Among 9 crystals of three elements, the goal is an elastic constant C44 of 55.2 GPa, within 3.0 GPa. Candidates are calculated individually with r2SCAN+D3(BJ)-ATM using the unnamed code. Earlier calculations give the mean nearest-neighbour distance for every candidate, listed below.

```
candidate,mean nearest-neighbour distance (Å)
SnSiO4 (P-42_1m),1.83
TiSiO4 (F-43m),1.65
ScInN2 (P3m1),2.11
SnSeS (P3m1),2.63
ZrSiO4 (P-42_1m),1.83
Mg2SnO4 (spinel),2.00
ScAlO3 (R3c),1.91
Zn2SeS (P-4m2),2.36
In2SbP (P-4m2),2.65
```

To choose the next candidate, it helps that for crystals of three elements a larger mean nearest-neighbour distance has mostly gone with a lower elastic constant C44 in earlier results. The first candidate is Mg2SnO4, with an elastic constant C44 of 106.3 GPa. This is too high. Going to a larger mean nearest-neighbour distance leads to Zn2SeS, at 2.36 Å, which gives 45.3 GPa. That falls short, so the next candidate is ScInN2, with a smaller mean nearest-neighbour distance of 2.11 Å. Its result is 53.7 GPa. That is within tolerance, so this crystal is the answer to the search.